### Locating a desired band gap among crystals that contain nitrogen

Which of 12 crystals that contain nitrogen has a band gap of 4.108 eV, within 0.100 eV? Candidates were calculated one after another with PBEsol+D3(BJ) in VASP. All calculations were performed on structures relaxed beforehand with PBEsol.

Known values of the mean atomic mass for all candidates are given in the following table.

| candidate | structure | mean atomic mass (u) |
|---|---|---|
| Ga5InN6 | Cm | 46 |
| AlBN2 | P3m1 | 16 |
| In2AsN | P3m1 | 80 |
| Cd2NF | R-3m | 64 |
| In2SbN | R3m | 91 |
| Au2SeC2SN2 | Pm | 70 |
| AlGa4N5 | R3m | 38 |
| Ag2SeC2SN2 | Pm | 47 |
| AlGaAsN | P3m1 | 46 |
| AlGa3AsN3 | P3m1 | 44 |
| Si3Ge3N8 | C2 | 30 |
| Cu2SeC2SN2 | Pm | 36 |

The choice of the next candidate was based on earlier results for crystals that contain nitrogen, in which a higher mean atomic mass mostly accompanies a smaller band gap.

1. With Si3Ge3N8 as the first candidate, the band gap is 2.938 eV.
2. With the value below the target, we turned to AlBN2, whose mean atomic mass is lower at 16 u, giving 4.043 eV.

Accordingly, this is the crystal being sought, found after two runs.